## Finding the strain along [001] under uniaxial stress that gives Ba2CaReS6 (I4/m) a target volume per atom

This search asks at which strain along [001] under uniaxial stress the volume per atom of Ba2CaReS6 (I4/m) reaches 23.84 Å³, within 0.01 Å³. PET-OMAD-S calculations in UPET answer it. For this question, the data set offers runs at -3, -2, -1 and 0 % and nowhere else.

We start at 0 % and obtain 23.89 Å³.

The value so far is too high. Since stretching a crystal usually gives it more volume, the search moves to -1 %, which gives 23.85 Å³. That matches the target of 23.84 Å³ within the tolerance, and the search ends after two runs.